Suppose we need a volume per atom of 34.67 Å³, within 0.80 Å³, and have 9 crystals of space group Ibam to choose from. Using PET-OMAD-S in UPET, we calculate the volume per atom of one candidate after another.

We already have the mean atomic mass for all of them, as listed below.

| candidate | mean atomic mass (u) |
|---|---|
| Mg7SiN6 | 20.16 |
| Mg7GeN6 | 23.34 |
| K2TiAs2 | 55.18 |
| K2NaGaP2 | 38.81 |
| LiAg3O2 | 60.42 |
| Li3AuS2 | 46.99 |
| ZnSiO3 | 28.29 |
| K2PbAs2 | 87.05 |
| K2GeAs2 | 60.13 |

In earlier results for crystals of space group Ibam, the volume per atom mostly rises with the mean atomic mass, so a higher mean atomic mass points to a larger volume per atom. This guides our choice. The calculation for Mg7SiN6, the first candidate, gives 11.36 Å³. This lies below the target. A crystal with a higher mean atomic mass comes next, namely K2PbAs2 (87.05 u), and the result is 34.79 Å³. K2PbAs2 gives 34.79 Å³, close enough to 34.67 Å³, so the search ends here after two runs.